Minimum direct gap of Ge2CSO (Cc) as a function of biaxial strain in the (001) plane

The question is which biaxial strain in the (001) plane gives Ge2CSO (Cc) a minimum direct gap of 1.60 eV, allowing 0.01 eV. It is settled by PBE calculations in GPAW 26.7.0. Runs exist for -1.5, -0.75, 0, +0.75 and +1.5 % only.

At -1.5 %, the starting point, the result is 1.62 eV. Too high a value at the very first setting, which lies at one end of the range, leaves settings on one side only. Of these, -0.75 % is tried next and gives 1.60 eV. With that, the result lies within the tolerance, and the search stops after two runs.